### Change in volume per atom of NiSb2O6 (P-31m) as a function of pressure

For NiSb2O6 (P-31m), the question is which pressure gives a change in volume per atom of −3.9 % within 0.1 %. Each run is a PBEsol calculation in the unnamed plane-wave code. Calculations are available only at 1.5, 3, 4.5 and 6 GPa.

Starting at 4.5 GPa, the run gives −3.0 %. Too high so far. A second run at 6 GPa fixes the direction and gives −3.9 %. This value is close enough to −3.9 %, so no further runs are needed. Total: two runs.